I searched for the strain along [010] under uniaxial stress at which the calculated volume per atom of PtRhO4 (Cmmm) equals 10.59 Å³ within 0.01 Å³. All runs used PBEsol in VASP. Only a fixed set of settings could be run, namely -1.5, -0.75, 0, +0.75 and +1.5 %.

At 0 %, the first calculation yielded 10.54 Å³. The last result was too low, and because stretching a crystal usually gives it more volume, the following run used +1.5 %. It returned 10.64 Å³. According to a linear estimate, the target lies at about +0.75 %. The run at +0.75 %, as close to this as the settings allow, gave 10.59 Å³. With this value inside the tolerance, I ended the search, having made three runs.

I list the runs here in the order in which they were performed.

<table>
<tr><th>strain (%)</th><th>volume per atom (Å³)</th></tr>
<tr><td>0</td><td>10.54</td></tr>
<tr><td>1.5</td><td>10.64</td></tr>
<tr><td>0.75</td><td>10.59</td></tr>
</table>